This section describes a search: at which strain along [0001] under uniaxial stress does the volume per atom of BP (wurtzite) come to 11.87 Å³, within 0.02 Å³? The calculations were done with PBEsol, using GPAW. The choice is limited to 0, +1, +2 and +3 %. Runs at other settings are not possible.

A first run at +2 % yields 11.77 Å³. The result so far is too low, and stretching a crystal usually gives it more volume. On that basis the search continues with +3 %, which returns 11.87 Å³. That is close enough to the target of 11.87 Å³, and the search stops after two runs.